The question is simple: for which pressure does the lattice parameter a of Li6SeC (P-6m2) come to 4.0579 Å, within a margin of 0.0100 Å? Calculations with r2SCAN in VASP 6.6.1 supply the answer. Any answer has to come from a short list, since runs are available at 0, 3, 6 and 9 GPa and nowhere in between.

At 6 GPa, the starting point, the result is 3.9189 Å. At this point the value is too low. It is well established that pressure usually shortens the lattice parameters, so 3 GPa is the sensible next step. It gives 3.9793 Å. If the last two results are joined by a straight line, the target lies at about -0.9 GPa. The nearest setting available, 0 GPa, gives 4.0564 Å. Close enough to the target of 4.0579 Å, that result ends the search.